Take 10 films that contain selenium. We're looking for an ionisation energy of 5.728 eV, to within 0.040 eV. We compute one candidate at a time, with PBEsol+D3(BJ) in GPAW. Before these runs, the structures had already been relaxed, using PBE. Each candidate has a known band gap from earlier calculations. They are listed below.

```
candidate,crystal structure,film,band gap (eV)
Cd3Te2Se(10-10),–,"12 Å, Se at the surface",1.0
BiSbSe3(100),Pnma,17.4 Å,0.9
Zn2SeS(11-20),P3m1,9.9 Å,2.0
BaSeS(010),Cc,9.8 Å,1.2
ZnHg2SeS2(11-20),P3m1,8.3 Å,1.0
InAuTeSe(11-20),R3m,9.1 Å,0.7
ZnSe(110),zinc blende,14.2 Å,1.5
MgZnSeS(11-20),P3m1,6.1 Å,2.6
ZnBeSe2(110),I-42d,3.9 Å,3.3
Cd2SeS(11-20),P3m1,8.6 Å,1.6
```

We look at earlier results for films that contain selenium. Those with a larger band gap mostly show a higher ionisation energy. So we choose with that in mind.

First candidate: Cd2SeS(11-20). Result: 6.010 eV.

Above target. Next is BaSeS(010), whose band gap is smaller, at 1.2 eV. We get 4.386 eV.

Put a straight line through the last two results. It puts the target at a band gap of about 1.5 eV. Of those left, ZnSe(110) comes closest, at 1.5 eV. It gives 5.714 eV.

That matches 5.728 eV. This is the one. It took three runs.